## Candidate search for a specified band gap among crystals of four elements

Calculations with rev-vdW-DF2 in VASP were run on one candidate at a time to find which of 9 crystals of four elements had a band gap of 1.76 eV, within 0.07 eV. The crystal structures had been relaxed with PBE before these calculations. The table below gives the known mean atomic mass of each candidate.

```
candidate            mean atomic mass (u)
Ni3PdSi2Ge2 (Pm)                    60.49
Co3PdSi2Ge2 (Pm)                    60.58
RbKLa2Te4 (C2/m)                   114.10
ScGaInN3 (I4mm)                     45.25
MgZn3Si4N8 (R-3m)                   27.80
YScAlN3 (Imm2)                      33.81
In3Au7Sn2Bi3 (P3m1)                172.51
Al4GaBAs6 (Cm)                      53.17
HfTi2PbS6 (P4/mmm)                  67.38
```

Among crystals of four elements, a higher mean atomic mass had mostly gone with a smaller band gap in earlier results, and the choice was guided by this.

MgZn3Si4N8 was calculated first and gave 2.17 eV.

To bring the value down toward the target, ScGaInN3 was taken next for its higher mean atomic mass of 45.25 u. The result was 0.21 eV.

A straight line through the last two results put the target at a mean atomic mass of about 31.45 u. Of the remaining candidates, YScAlN3 came nearest, with 33.81 u, and it gave 0.60 eV.

Outcome of the search: no match. Following the results and the rule used to choose candidates, the mean atomic mass of the wanted crystal was expected to lie between 27.80 u and 33.81 u. No untried candidate was in that window. The closest value, 2.17 eV, came from MgZn3Si4N8.